## The share of Ni replaced by Pd that gives YAlNi (P-62m) a chosen volume per atom

The target is a volume per atom of 17.069 Å³ for YAlNi (P-62m), within 0.090 Å³. The setting to vary is share of Ni replaced by Pd. Each run uses LDA in SIESTA. The settings at which a calculation may be performed are restricted to 0, 33.3, 66.7 and 100 %.

Start at 33.3 %. The result is 17.637 Å³.
This is too high. One run does not show which way to go. So the second run is at 0 %. It gives 17.043 Å³.
The target is met within the tolerance. That ends the search after two runs.
Between the runs, the value 17.069 Å³ is reached at roughly 1.5 %. This comes from interpolation.